**A search of films with (110) faces that contain tellurium by ionisation energy**

There are 10 films with (110) faces that contain tellurium to choose from. The target is an ionisation energy of 5.28 eV, with a tolerance of 0.02 eV. The candidates are calculated one after another with PBEsol in the unnamed plane-wave code. Earlier calculations give the band gap for every candidate. We collect them in the following table.

```
candidate	crystal structure	film	band gap (eV)
Mg5Zn5Te6Se4(110)	–	11 Å, Se at the surface	1.7
Cd2TeS(110)	–	9 Å, S at the surface	1.0
ThBaTe4(110)	C2/m	5.7 Å	1.0
BeTe(110)	zinc blende	9.9 Å	1.5
HfPtSn2Te8(110)	–	11 Å, Hf at the surface	0.3
Hg5Te3Se2(110)	–	12 Å, Se at the surface	0.2
HgZnTe2(110)	I-42d	11.1 Å	1.0
In2GeTe(110)	I-42d	4.5 Å	1.2
ZnTe(110)	zinc blende	4.3 Å	2.3
ZnBeTe2(110)	I-42d	8.3 Å	1.9
```

Earlier results for films with (110) faces that contain tellurium show a trend. Those with a larger band gap mostly have a higher ionisation energy. We use this to guide the choice.

1. The first crystal to be calculated is In2GeTe(110). It gives 4.98 eV.
2. Since the value is too low, the search moves to a larger band gap. The next candidate is ZnBeTe2(110), with 1.9 eV. It gives 5.28 eV.

The result lies within the tolerance. This crystal is the answer, found after two runs.